At what pressure would the band gap of MgF2 (rutile) reach 6.76 eV, within 0.03 eV? Calculations with PBE in the unnamed plane-wave code were used to find out. Only a fixed set of settings was available for the simulations: -2, -1, 0, 3, 7, 15, 30, 50, 75 and 100 GPa.

A first calculation at -2 GPa yielded 6.68 eV. Since the first run, at one end of the settings, had landed too low, the remaining candidates all lay on one side of it. The calculation at 15 GPa followed and returned 7.69 eV.

Drawing a straight line through the two latest results suggested about -0.7 GPa. The nearest setting, -1 GPa, gave 6.76 eV. With that, the target of 6.76 eV was met, and the search stopped.